### Finding the biaxial strain in the (001) plane that gives In4SbPN2 (Cm) the wanted density

The task is to find the biaxial strain in the (001) plane that brings the density of In4SbPN2 (Cm) to 5.768 g/cm³, within 0.007 g/cm³, using PET-OMat-S in UPET 0.3.1. Before guessing, remember that the setting can only be -1, 0, +1 and +2 %, because those are the runs we are able to do.

Our first run is at 0 %, and it returns 5.813 g/cm³. Here is the reasoning. The value is too high, and stretching a crystal usually lowers its density. Following that, we pick +2 % and get 5.723 g/cm³. A straight line through the last two runs hits the target at about +1.0 %. The nearest available setting is +1 %, and there we get 5.768 g/cm³. Here the result is inside the tolerance, and the search is done after three runs.